**Matching a required density within crystals of four elements**

Which of 16 crystals of four elements has a density of 5.400 g/cm³, within 0.200 g/cm³? The density is calculated with vdW-DF3-opt2 in Quantum ESPRESSO for one candidate at a time.

For all candidates, the mean atomic mass is already available, as listed below.

| candidate | structure | mean atomic mass (u) |
|---|---|---|
| Al3Ga2InN6 | P3m1 | 34.9 |
| TiNb2GeC4 | P3m1 | 44.3 |
| Ba3SrCaO5 | Cm | 62.0 |
| Hf2TeSe2S | P3m1 | 112.4 |
| TiGeN2O | Cc | 32.9 |
| Co2CuPtO4 | P2/m | 55.1 |
| Zn2GaAgS4 | I-42m | 54.6 |
| H4CN2O | P2_12_12 | 7.5 |
| Al2GaAg3S6 | P31m | 53.3 |
| AlAgHg2Se4 | I-42m | 106.5 |
| Li2Ga2TeS3 | C2 | 47.1 |
| Li2CdSnS4 | I-42m | 46.7 |
| Sc2AlB3N6 | P31m | 19.4 |
| Cu2ZnSnS4 | I-42m | 54.9 |
| AlCo4Si3Ge4 | I-42m | 53.1 |
| ZrHfTa2Si2 | Fmm2 | 114.6 |

Earlier results for crystals of four elements show that those with a higher mean atomic mass mostly have a higher density. This guides the choice of candidates. The calculation for AlAgHg2Se4, taken first, yields 6.574 g/cm³. This result is too high, so the next candidate has a lower mean atomic mass: Ba3SrCaO5, with 62.0 u. It gives 5.428 g/cm³. This is the crystal that was looked for, and the search ends.